At which share of Al replaced by Ga does the density of AlCdBiTe (R3m) reach 6.059 g/cm³, to within 0.030 g/cm³? Calculations with r2SCAN in the unnamed code can answer that. The search is confined to 0, 33.3, 66.7 and 100 %, as these are the only settings at which runs can be made.

At 100 %, the starting point, the result is 6.413 g/cm³.

With the first run at a limit of the range and its value too high, the remaining candidates all lie on one side. Trying 66.7 % next gives 6.234 g/cm³.

The last two points, joined by a straight line, suggest about 34 %. Taking the nearest setting, 33.3 %, the result is 6.058 g/cm³.

This lands close enough to the target of 6.059 g/cm³, and the search stops there.